Sn2SeS3 (Cm): volume per atom against pressure

For Sn2SeS3 (Cm), the volume per atom depends on the pressure. Using r2SCAN+rVV10 in VASP, we search for the pressure that gives 22.82 Å³, within 0.10 Å³. Consider only 0, 1.5, 3 and 6 GPa, since runs at any other setting are not possible here.

The run at 0 GPa returns 23.89 Å³. With the value too high, the next setting is chosen on the side indicated by the fact that pressure lowers the volume per atom. This is 1.5 GPa, and the result is 22.81 Å³. Since this agrees with the target 22.82 Å³ within the tolerance, the search stops here.